# Matching a set value of longitudinal speed of sound in a screen of crystals that contain sulfur

Among 15 crystals that contain sulfur, one with a longitudinal speed of sound of 5.0 km/s, within 0.1 km/s, was sought. The longitudinal speed of sound was calculated for one candidate at a time with UPET at the PET-OMat-S level.

For each candidate, the volume per atom was determined in earlier calculations. These values are listed in the following table.

\begin{tabular}{lr}
\hline
candidate & volume per atom (Å³) \\
\hline
BeHg2S3 (Imm2) & 21.950 \\
Al2TeS2 (I4\_1md) & 26.287 \\
YNbCS (R3m) & 15.952 \\
Ag2HgSnSe2S2 (Cm) & 27.156 \\
NiS (P4\_2/mmc) & 15.837 \\
ZnCd9Hg2S12 (Cm) & 25.752 \\
ZnHgS2 (Cm) & 23.322 \\
FeMo4S8 (F-43m) & 18.021 \\
Ti6SeS5 (P-6m2) & 15.167 \\
Cd4TeSeS2 (Amm2) & 29.492 \\
Cd5TeSe3S (Pm) & 30.327 \\
CuAg2HgAs2S6 (P1) & 22.395 \\
InTlCu2Se2S2 (C2) & 24.099 \\
TiZnCu2Se2S2 (Ama2) & 20.835 \\
LaCrSO2 (P4/mmm) & 15.144 \\
\hline
\end{tabular}

The selection is guided by earlier results for crystals that contain sulfur, in which a larger volume per atom mostly went with a lower longitudinal speed of sound.

A first calculation for ZnHgS2 gave 3.9 km/s. Since the last result was too low, a candidate with a smaller volume per atom was taken. For TiZnCu2Se2S2 (20.835 Å³), 4.3 km/s was obtained. A linear estimate from the last two results indicated a volume per atom of about 16.483 Å³. The nearest remaining candidate, YNbCS (15.952 Å³), yielded 6.5 km/s. A linear estimate from the last two results placed the target at a volume per atom of about 19.281 Å³. The nearest candidate left was FeMo4S8 (18.021 Å³), which gave 5.0 km/s. The target of 5.0 km/s is thus met within the tolerance, and the search is concluded after four runs.